The aim is to find the uniaxial strain along z that brings the energy above the undeformed crystal of AgInTe2 (chalcopyrite) to 1.2 meV/atom, within 0.2 meV/atom. Each run is a PBEsol calculation in the unnamed code. For reference, the available settings are -3, -2.25, -1.5 and −0.75 %, and no others.

At −0.75 %, the first calculation yields 0.3 meV/atom. It is known that the energy rises as the crystal is deformed further. With the current value too low, the next setting to try is −2.25 %, which yields 3.0 meV/atom. With the target bracketed by −2.25 % and −0.75 %, the next setting is −1.5 %. It yields 1.3 meV/atom. With this, the target of 1.2 meV/atom is reached within the tolerance, and no further runs are needed.